**A search of crystals that contain phosphorus for a given maximum zone-centre phonon frequency without LO shift**

Which of 15 crystals that contain phosphorus has a maximum zone-centre phonon frequency without LO shift of 528.18 cm⁻¹, within 20.00 cm⁻¹? The maximum zone-centre phonon frequency without LO shift is calculated with PET-MAD-S 1.6 in UPET 0.3.1, one candidate at a time.

Earlier calculations give the mean nearest-neighbour distance for each candidate. The values are listed below.

```
candidate          mean nearest-neighbour distance (Å)
GaInAsP (R3m)                                    2.434
In8SbAsP6 (Cm)                                   2.573
GeSnP2 (I-42d)                                   2.455
B4P3N (R3m)                                      1.818
Ba2Li2AsP (Pmm2)                                 2.842
Al4Ga4SbP7 (Pm)                                  2.377
Ga5In3P8 (P3m1)                                  2.404
BSbAsP (R3m)                                     2.136
In2SbP (R3m)                                     2.625
LiTaAlP3 (Ama2)                                  2.393
Si3P4 (P31c)                                     2.233
ScTaP2 (P6_3/mmc)                                2.563
La2ZnP2Te (P-6m2)                                2.637
Al4InAs3P2 (R3m)                                 2.439
BaSn2P2 (I4/mmm)                                 2.881
```

We rely on a trend seen in crystals that contain phosphorus. There, the maximum zone-centre phonon frequency without LO shift is mostly lower when the mean nearest-neighbour distance is larger. The trend applies only to crystals that contain phosphorus. We start with ScTaP2, which gives 376.61 cm⁻¹. Since the result is too low, the next choice is Al4Ga4SbP7, with a smaller mean nearest-neighbour distance of 2.377 Å. The calculation gives 449.09 cm⁻¹. Drawing a straight line through the last two points gives a mean nearest-neighbour distance near 2.174 Å. BSbAsP, at 2.136 Å, is the nearest remaining choice. It yields 798.46 cm⁻¹. Above target. We move to a larger mean nearest-neighbour distance and calculate Si3P4, at 2.233 Å. This gives 531.75 cm⁻¹. The result matches the target within the tolerance. The search ends with this crystal after four runs.